### Searching over the strain along [100] under uniaxial stress for a target density in ZrHf2TiO8 (Pmm2)

We look for the strain along [100] under uniaxial stress that brings the density of ZrHf2TiO8 (Pmm2) to 6.47 g/cm³, with a tolerance of 0.01 g/cm³, using PET-OMAD-S calculations in UPET. Calculations are possible at -1.5, 0, +1.5 and +3 %, but not at any setting in between.

A first run at 0 % yields 6.51 g/cm³. Our value is too high. It is known that stretching a crystal usually lowers its density, so the search continues with +3 %. This gives 6.43 g/cm³.

A linear estimate from the last two runs puts the target at about +1.5 %. The nearest setting we can use is +1.5 %, giving 6.47 g/cm³. That is within the tolerance, so the search finishes after three runs.